Calculations with PBE+D3(BJ) in VASP were run one candidate at a time to find which of 15 crystals of space group I4mm gives a formation energy of −2.022 eV/atom within 0.090 eV/atom.

For all candidates, the mean atomic mass was available beforehand, as listed below.

```
candidate  mean atomic mass (u)
In2CuBi2                  142.2
Mg2SnPbO4                  54.8
LiPtSb3                   113.5
In2AgBi2                  151.1
Ca3AsPO7                   28.2
In2NiBi2                  141.3
InAuSn                    143.5
ZrGePb2O6                  67.4
Ca3BiAsO7                  43.0
HgPtSb3                   152.2
MgSn2PbO4                  66.6
Ag4I2BrCl                 100.1
MgSn7O8                    61.5
CuSnO2                     53.6
Ca3TaAsO7                  40.7
```

The candidates were ordered using a trend found in earlier results for crystals of space group I4mm: those with a higher mean atomic mass mostly had a higher formation energy.

The search started with MgSn7O8, which gave −1.490 eV/atom.

Too high. The next candidate, Ca3TaAsO7, had a lower mean atomic mass (40.7 u) and gave −2.567 eV/atom.

A linear estimate from the last two results placed the target near a mean atomic mass of 51.2 u. The closest remaining candidate, CuSnO2 at 53.6 u, returned −0.879 eV/atom.

The last two results, joined by a straight line, indicated a mean atomic mass of roughly 44.9 u. The next candidate was Ca3BiAsO7 (43.0 u), giving −1.968 eV/atom.

The requirement was met, and no further crystals were examined.